## Search of crystals that contain yttrium by band gap

Among 12 crystals that contain yttrium, which one has a band gap of 0.723 eV, within 0.060 eV? Calculations with PW91 in Quantum ESPRESSO 7.5 check one candidate at a time. The crystal structures were relaxed beforehand with a different method, PBE. Each candidate's mean atomic mass is known in advance. It is given below.

```
candidate	structure	mean atomic mass (u)
Y2Sc3Ga2N7	Imm2	39.30
YGaInN3	I4mm	52.58
YBi2	Cmce	168.96
YAlOs3Si	P6_3/mmc	119.11
YTaS2	R-3m	83.49
Y3Sc2GaN6	P3m1	42.53
YScO3	R-3c	36.37
YSc2In3N6	Cm	50.61
YAlInN3	I4mm	45.45
YAlRu3Si	P6_3/mmc	74.53
Y2Sc3In2N7	Imm2	45.74
Y3Sc2InN6	P3m1	46.29
```

We choose by mean atomic mass. For crystals that contain yttrium, a higher mean atomic mass has mostly gone with a smaller band gap.

Start with YBi2. The result is 0.000 eV.

Below the target. The next candidate, YAlOs3Si, has a lower mean atomic mass of 119.11 u. It gives 0.000 eV.

The value is too low. A lower mean atomic mass should help, so we try YTaS2 (83.49 u). It gives 0.000 eV.

Too low. Next is YGaInN3, whose mean atomic mass is lower (52.58 u). The result is 0.000 eV.

That is too low. So a crystal with a lower mean atomic mass is next: YScO3, with 36.37 u. It gives 3.423 eV.

A straight line through the last two results puts the target at a mean atomic mass of about 49.16 u. Of those left, YSc2In3N6 comes nearest, with 50.61 u. It gives 1.419 eV.

Answer: none. After six runs, the wanted mean atomic mass should fall between 50.61 u and 52.58 u. None of the remaining candidates has a mean atomic mass in that interval. The nearest result was YSc2In3N6's, at 1.419 eV.